### Finding a crystal of the required mean nearest-neighbour distance among crystals that contain antimony

Which of these 14 crystals that contain antimony comes to a mean nearest-neighbour distance of 2.470 Å within 0.030 Å? Candidates are taken one at a time, with PET-OMat-S calculations in UPET. The mean atomic mass of every candidate is already known and is listed below.

```
candidate,structure,mean atomic mass (u)
BaRu2Sb2S,P4/mmm,103
AlGaInSb3,P3m1,96
FeSb2,Pnnm,100
Al3Ga3Bi2SbAs3,Cm,88
Ga2In3Sb3As2,Imm2,100
ScAlSb2,P3m1,79
Cu5AgSb2,Amm2,84
Al6SbAsP4,Cm,40
La2BiSb,P4/mmm,152
Ga4Sb2AsP,Pm,79
BaMg2Sb2,P4/nmm,86
Al2Ga2SbAs2P,P2,62
TmSb,rock salt,145
Sr3SbAs,Pm-3m,92
```

The choice is steered by earlier results for crystals that contain antimony, in which mean atomic mass and mean nearest-neighbour distance mostly rise together, a higher mean atomic mass going with a larger mean nearest-neighbour distance.

We begin with TmSb. Its mean nearest-neighbour distance is calculated as 3.068 Å. That is too high, so a crystal with a lower mean atomic mass is next: Cu5AgSb2, whose mean atomic mass is 84 u. It gives 2.618 Å. On a straight line through the last two results, the target would lie at a mean atomic mass of roughly 64 u. Among the remaining candidates Al2Ga2SbAs2P comes closest, with 62 u. It gives 2.473 Å. This is the crystal we were looking for, so the search stops here.